I looked for the strain along [1-100] under uniaxial stress at which the uniaxial stress of InP (wurtzite) comes to −1.3 GPa, within 0.1 GPa, using PBE in CP2K. We can only run the calculations at -1.6, -0.8, +0.8 and +1.6 %.

The first setting is +1.6 %. The result is 1.3 GPa. The value so far is too high. Since more stretching needs more tensile stress, the next run was +0.8 %, which gave 0.7 GPa.

From a straight line through the last two points, the target falls at about −1.87 %. At −1.6 %, the nearest setting, the result is −1.3 GPa. The result is within the tolerance. The search is finished after three runs.